### Screening crystals of two elements by minimum direct gap

Of 11 crystals of two elements, I want the one whose minimum direct gap is 1.471 eV, within 0.100 eV. Calculations with PBEsol+D3(BJ) in GPAW are done for one candidate at a time. All structures had first been relaxed using r2SCAN+D3(BJ).

Here is the mean atomic mass of each candidate, known beforehand.

| candidate | structure | mean atomic mass (u) |
|---|---|---|
| HgCl | I4/mmm | 118.0 |
| ZnTe | R-3m | 96.5 |
| BeI2 | Ibam | 87.6 |
| SiCl3 | C2/m | 33.6 |
| SiBr4 | P2_1/c | 69.5 |
| BeSe | zinc blende | 44.0 |
| BeSe | wurtzite | 44.0 |
| SnS2 | CdI2 type | 60.9 |
| TeI4 | I4_1/amd | 127.0 |
| AuBr | P4_2/ncm | 138.4 |
| AsS | C2/c | 53.5 |

The choice is guided by earlier results for crystals of two elements. In these, crystals with a higher mean atomic mass mostly have a smaller minimum direct gap.

The first candidate is HgCl, and its minimum direct gap comes out as 3.007 eV.

The result is above the target. I turn to a crystal with a higher mean atomic mass, AuBr (138.4 u), which gives 1.489 eV.

The search is complete after two runs, since this crystal is the one that was looked for.